At which biaxial strain in the (0001) plane would the density of Ga2In2TeSe3 (P3m1) come to 5.38 g/cm³, within 0.01 g/cm³? We answered this with PBE+D3(BJ) runs in VASP. The search was limited to the settings for which runs were possible, namely 0, +0.5, +1 and +1.5 %.

We started at +1.5 %, which gave 5.29 g/cm³. +1 % came next and gave 5.32 g/cm³. It was chosen because the value had been too low and stretching a crystal usually lowers its density. From a straight line through the last two points, the target lay at about 0.00 %. The run at 0 %, the nearest setting, gave 5.39 g/cm³. It was within the tolerance, so the search stopped there.